For Sn4P3 (R-3m), the strain along [11-20] under uniaxial stress is changed until the volume per atom is 23.90 Å³, within 0.01 Å³. All runs are done with PBE in Quantum ESPRESSO 7.5. Only the values -0.75, 0, +0.75 and +1.5 % can be sampled in the calculations.

At +1.5 %, the first run gives 24.06 Å³.

The value is too high at this point. We moved to +0.75 %, since stretching a crystal usually gives it more volume. The new value is 23.97 Å³.

The last two runs, joined by a straight line, point to about +0.17 %. At 0 %, the nearest available setting, the result is 23.90 Å³.

This value is close enough to the target. The search is complete after three runs.

The runs are collected in the table that follows, in the order they were carried out.

\begin{tabular}{lr}
\hline
strain (\%) & volume per atom (Å³) \\
\hline
1.5 & 24.06 \\
0.75 & 23.97 \\
0 & 23.90 \\
\hline
\end{tabular}